We have 11 crystals of space group C2/m and want the one with a density of 4.777 g/cm³, allowing 0.200 g/cm³. The density is calculated with PBE in VASP for one candidate at a time. Before starting, here is the mean atomic mass of every candidate:

| candidate | mean atomic mass (u) |
|---|---|
| HfBe2Si2 | 51 |
| In2C | 81 |
| GeSn2Te4 | 117 |
| Mg3ZrN2 | 32 |
| Ti4C3 | 33 |
| MgAlC2N2 | 17 |
| MgAl2Cl2 | 30 |
| La2O3 | 65 |
| NaH3 | 7 |
| PdW2Si5 | 77 |
| Be2CdO3 | 30 |

Earlier results tell us something useful here: among crystals of space group C2/m, the density is mostly higher when the mean atomic mass is higher. The choice of candidates follows this trend.

1. We start with HfBe2Si2. Its density is 5.901 g/cm³.
2. That is too high, so the next candidate should have a lower mean atomic mass: Ti4C3, with 33 u. It gives 4.650 g/cm³.

This is within the tolerance, so this crystal is the one we were looking for.